Calculations at the PBE level in VASP 6.6.1 were used to locate the strain along [11-20] under uniaxial stress at which LaZnAg (P-6m2) attains a volume per atom of 23.91 Å³, to within 0.01 Å³. Runs can be carried out only at -1, 0, +1 and +2 %, with no intermediate settings.

The first run, at 0 %, gives 23.94 Å³.

It is known that stretching a crystal usually gives it more volume. As the value reached so far is too high, the search moves to the side this points to, where -1 % gives 23.91 Å³. The result lies close enough to 23.91 Å³ to fall within the tolerance, and no further runs are needed.